I searched 8 crystals of space group P3m1 for a density of states near the Fermi level of 0.34 states/eV per atom, with a tolerance of 0.01 states/eV per atom, calculating one candidate at a time with HSE06+D3(BJ) in VASP. I took the crystal structures from an earlier relaxation with r2SCAN+D3(BJ) and did not relax them again.

I started from the mean atomic mass, which is known for all candidates:

<table>
<tr><th>candidate</th><th>mean atomic mass (u)</th></tr>
<tr><td>GeTeSe</td><td>93.1</td></tr>
<tr><td>VPt2Te3Se3</td><td>117.9</td></tr>
<tr><td>Ta2WSe4S2</td><td>102.9</td></tr>
<tr><td>Ta2MoSe4S2</td><td>93.1</td></tr>
<tr><td>TaPt2Te3Se3</td><td>132.3</td></tr>
<tr><td>NbPt2Te3Se3</td><td>122.5</td></tr>
<tr><td>TaPt2Se4S2</td><td>105.7</td></tr>
<tr><td>Ta2SnSe4S2</td><td>95.6</td></tr>
</table>

Among crystals of space group P3m1, a higher mean atomic mass has mostly gone with a lower density of states near the Fermi level in earlier results. I relied on that when picking candidates.

The first run, on TaPt2Se4S2, gives 0.19 states/eV per atom. That is too low. The next candidate has a lower mean atomic mass. It is Ta2MoSe4S2, at 93.1 u, and it gives 0.34 states/eV per atom. So this is the crystal I was looking for.